At which biaxial strain in the (010) plane does the density of SiSnSe4 (C2) come to 4.19 g/cm³, within 0.01 g/cm³? Runs with PET-MAD-S 1.6 in UPET were made to find out. Only the settings -4.5, -3, -1.5 and 0 % were available for the runs.

At 0 %, the first run gave 4.09 g/cm³. With the value so far too low, the search moved to the side indicated by the physics, because stretching a crystal usually lowers its density. The run at -3 % gave 4.27 g/cm³. From the last two runs, a linear estimate pointed to about -1.7 %. At -1.5 %, the nearest setting available, the result was 4.18 g/cm³. That met the target of 4.19 g/cm³ within the tolerance, so the search stopped.